**Setting the lattice parameter b of GeS (single layer) by variation of share of Ge replaced by Sn**

Target for this series: a lattice parameter b of 5.734 Å for GeS (single layer), within 0.009 Å, by adjusting the share of Ge replaced by Sn. Calculations are done with PBEsol in VASP 6.6.1. The accessible settings are limited to 0, 16.7, 66.7, 83.3 and 100 %, and the answer is therefore confined to these values.

The series began at 83.3 %, with a result of 5.710 Å. The value falls short of the target, and one run alone does not indicate the direction. A second run at 100 % gave 5.733 Å. The target is thus met within the tolerance, and the search concludes.